## The share of Ti replaced by Mg at which Ti (hcp) reaches the target lattice parameter c

The task is to determine the share of Ti replaced by Mg that brings the lattice parameter c of Ti (hcp) to 4.6670 Å ± 0.0020 Å, by calculations with r2SCAN in VASP. The accessible settings are limited to 0, 2.78, 4.17 and 6.25 %.

At 4.17 %, the starting point, the result is 4.6532 Å.

The result lies below the target. To learn which way to move, a second run is made at 2.78 %. It gives 4.6517 Å.

The result went the wrong way, so the next setting, 6.25 %, lies on the other side. It gives 4.6661 Å.

The target was 4.6670 Å. This result is within the tolerance, so no further run is needed.

The runs described above are listed below in the order in which they were made.

| share replaced (%) | c (Å) |
|---|---|
| 4.17 | 4.6532 |
| 2.78 | 4.6517 |
| 6.25 | 4.6661 |